To identify a crystal with a minimum direct gap of 3.77 eV (tolerance 0.10 eV) among 10 crystals that contain indium, PBE0@PBE calculations were run in GPAW for one candidate at a time. All crystal structures had been relaxed with PBEsol before these calculations. The search was guided by the known mean atomic mass of each candidate, given in the table below.

| candidate | structure | mean atomic mass (u) |
|---|---|---|
| Al7InN8 | Cm | 26.0 |
| Ga3InAs2P2 | Pmm2 | 67.0 |
| NaInS2 | R-3m | 50.5 |
| GaInAsP | Pmm2 | 72.6 |
| Al5InN6 | C2/m | 27.8 |
| YIn2N3 | Immm | 60.1 |
| In2BAsP2 | Imm2 | 62.9 |
| AlGaIn2O6 | P-6m2 | 42.2 |
| AlGa2In3P6 | P3m1 | 58.1 |
| Al4GaInAs6 | P3m1 | 61.8 |

For crystals that contain indium, previous results indicated that a higher mean atomic mass was mostly accompanied by a smaller minimum direct gap. This trend was used to choose the next candidate.

The first candidate was AlGa2In3P6, for which the minimum direct gap came out as 2.23 eV. The result was too low, so a crystal with a lower mean atomic mass was chosen next: AlGaIn2O6, with a mean atomic mass of 42.2 u. It gave 4.49 eV. Fitting a straight line to the last two points gave a mean atomic mass of roughly 47.3 u for the target. The candidate nearest to this, NaInS2 (50.5 u), gave 3.74 eV. With this result, the crystal that was looked for had been found.